Finding the right biaxial strain in the (001) plane for a chosen density in LaP (rock salt)

The question here is which biaxial strain in the (001) plane brings the density of LaP (rock salt) to 5.131 g/cm³, within 0.020 g/cm³. We answer it with r2SCAN calculations in GPAW. Only -2.4, -1.2, 0, +1.2 and +2.4 % are available as settings for the runs.

A first calculation at 0 % yields 5.038 g/cm³. Physics gives a clear hint here, since stretching a crystal usually lowers its density. As the value so far is too low, the next step is -2.4 %, which yields 5.244 g/cm³.

A straight line through the last two runs reaches the target at about -1.1 %. The nearest available setting is -1.2 %, which gives 5.139 g/cm³. This meets the target of 5.131 g/cm³ within the tolerance, so no further runs are needed. In all, the search took three runs.